### Search for the share of Ge replaced by Sn at which Ni2Pd4Ge3 (Amm2) reaches a given lattice parameter c

The search looks for the share of Ge replaced by Sn that brings the lattice parameter c of Ni2Pd4Ge3 (Amm2) to 6.7675 Å within 0.0400 Å, using r2SCAN calculations in VASP 6.6.1. Runs are possible only at 0, 33.3, 66.7 and 100 %.

The first run, at 33.3 %, gives 6.6331 Å. To find the direction from a result that is too low, a second run is made at 66.7 %, giving 6.7871 Å. That is close enough to 6.7675 Å, and no further runs are made. An exact value of 6.7675 Å would lie at about 62.4 %, by interpolation.